The biaxial strain in the (0001) plane at which Ga4TeSeS2 (P3m1) reaches a given density

For Ga4TeSeS2 (P3m1), which biaxial strain in the (0001) plane gives a density of 4.72 g/cm³, within 0.01 g/cm³? Each run is a PET-MAD-S 1.6+D3(BJ) calculation in UPET. Only the following settings are available: -0.8, 0, +0.8 and +1.6 %.

The search begins at +1.6 %, with a result of 4.62 g/cm³.

Because stretching a crystal usually lowers its density and the current value is too low, the next setting to try is 0 %. This yields 4.73 g/cm³.

That meets the tolerance, and the search stops after two runs.

Exactly 4.72 g/cm³ lies at roughly +0.145 %, by interpolation between the runs.